### Search for the biaxial strain in the (0001) plane at which Mg4Zn3O7 (R-3m) reaches a given mean nearest-neighbour distance

Task: find the biaxial strain in the (0001) plane at which the mean nearest-neighbour distance of Mg4Zn3O7 (R-3m) reaches 2.105 Å, within 0.002 Å. Each run calculates the mean nearest-neighbour distance with MACE-MPA-0+D3(BJ) in MACE. Only the settings -3, -2, -1 and 0 % are available for runs.

Run 1 at 0 %: 2.116 Å. The current value is too high. Since stretching a crystal usually moves its atoms apart, the next run uses −2 %, which gives 2.096 Å. From a straight line through the last two results, the target lies near −1.1 %. At −1 %, the closest available setting, the result is 2.106 Å. That is close enough to 2.105 Å, and no further runs are made.